### Adjustment of strain along [1-100] under uniaxial stress to set the Fermi velocity of HfTaC2 (R-3m)

Calculations with PBEsol in SIESTA 5.4.2 were used to find the strain along [1-100] under uniaxial stress giving HfTaC2 (R-3m) a Fermi velocity of 7.431 ×10⁵ m/s, within 0.005 ×10⁵ m/s. The structures used here came from an earlier relaxation with PBE. Runs were possible only at the following settings: 0, +0.8, +1.6 and +2.4 %.

A first run at 0 % gave 7.456 ×10⁵ m/s. After the first run at an extreme setting gave a value that was too high, the search was limited to settings on one side. The result for +0.8 % was 7.433 ×10⁵ m/s. The result fell within the tolerance, and no further runs were needed.